Identification of a crystal with the required substitution energy among point defects in crystals that contain magnesium

The search covers 12 point defects in crystals that contain magnesium, with a target substitution energy of 4.960 eV and a tolerance of 0.200 eV. Calculations are made with PBEsol in VASP 6.6.1, one candidate at a time. The table below lists the change in volume per atom of every candidate, as obtained in earlier calculations.

| candidate | crystal structure | defect | change in volume (%) |
|---|---|---|---|
| MgScGaO4 | R3m | Al-doped, cell of 28 atoms | 0.200 |
| MgHfTiO5 | C2/m | La-doped, cell of 48 atoms | 1.935 |
| MgZn2O3 | P3m1 | Cu-doped, cell of 24 atoms | −0.250 |
| Mg2ZnCoO4 | Pmm2 | Sb-doped, cell of 32 atoms | 4.748 |
| MgZnCdS3 | P3m1 | Te-doped, cell of 24 atoms | 3.699 |
| MgAg3 | I4/mmm | Li-doped, cell of 32 atoms | −0.656 |
| Mg3CdO4 | P-4m2 | Ga-doped, cell of 32 atoms | 0.374 |
| Li2MgSi | P-43m | As-doped, cell of 32 atoms | 0.587 |
| MgZnO2 | C2/m | Cl-doped, cell of 32 atoms | 6.166 |
| MgSc6CdC2 | Fm-3m | In-doped, cell of 40 atoms | −0.578 |
| LaMg2 | cubic Laves | Ag-doped, cell of 24 atoms | −1.862 |
| MgZnSi2O6 | R3 | Ag-doped, cell of 40 atoms | 1.850 |

Earlier results for point defects in crystals that contain magnesium show that those with a larger change in volume per atom mostly have a higher substitution energy. This is used to guide the choice of candidates.

For Ag-doped MgZnSi2O6, the first candidate, the substitution energy comes out as 4.043 eV. Too low. A larger change in volume per atom is chosen next, that of Te-doped MgZnCdS3 (3.699 %), which yields 1.261 eV. Contrary to the rule of thumb, Te-doped MgZnCdS3 lies further from the target, which shows that the change in volume per atom alone does not decide. The search goes on. Since the value is too low, Cl-doped MgZnO2 is calculated next for its larger change in volume per atom of 6.166 %. The result is 4.840 eV. This crystal is therefore the one that was sought, and the search ends.